Which of 13 crystals that contain nitrogen has a maximum zone-centre phonon frequency without LO shift of 1545.0 cm⁻¹, within 40.0 cm⁻¹? The maximum zone-centre phonon frequency without LO shift is calculated with PBE+D3(BJ) in VASP 6.6.1, one candidate at a time. The table below lists the volume per atom for each candidate, taken from earlier calculations.

| candidate | structure | volume per atom (Å³) |
|---|---|---|
| B8AsPN6 | Pmm2 | 10.625 |
| ZrTiBr2N2 | Pmm2 | 19.752 |
| AgH2N | P4_2/ncm | 9.001 |
| AlB2N3 | P6_3/mmc | 11.239 |
| InN | rock salt | 12.730 |
| Zn2BrN | P3m1 | 17.740 |
| Ti2BrN2F | Pmm2 | 14.820 |
| AlBPN | R3m | 11.359 |
| B2PN | C2/m | 11.994 |
| ZrTiN2Cl2 | Pmm2 | 18.041 |
| ZnSiN2 | R3m | 10.513 |
| MgSiN2 | R3m | 10.777 |
| B4PN3 | Imm2 | 10.392 |

Within crystals that contain nitrogen, earlier data show that crystals with a larger volume per atom mostly have a lower maximum zone-centre phonon frequency without LO shift. This is used to direct the search.

Starting with MgSiN2, the result is 1049.0 cm⁻¹. As the value is below the target, AgH2N is tried next, having a smaller volume per atom (9.001 Å³). It yields 3256.8 cm⁻¹. A linear estimate places the target at a volume per atom of about 10.378 Å³. Among the remaining candidates, B4PN3 is nearest with 10.392 Å³, and its result is 1530.5 cm⁻¹. This matches the target of 1545.0 cm⁻¹ within the tolerance, so the search is complete.